Using LAMMPS with rigid-ion Morse, we searched for the biaxial strain in the (001) plane that brought the mean nearest-neighbour distance of MgO (rock salt) to 2.0988 Å, within a tolerance of 0.0020 Å. Only the settings -1.5, -1, -0.5 and 0 % were available for the calculations.

The starting point was 0 %, with a result of 2.1201 Å.

It is known that stretching a crystal usually moves its atoms apart. As the current value was too high, -1 % was tried next and yielded 2.0989 Å. The result was accordingly accepted as matching the target of 2.0988 Å, and the search was stopped.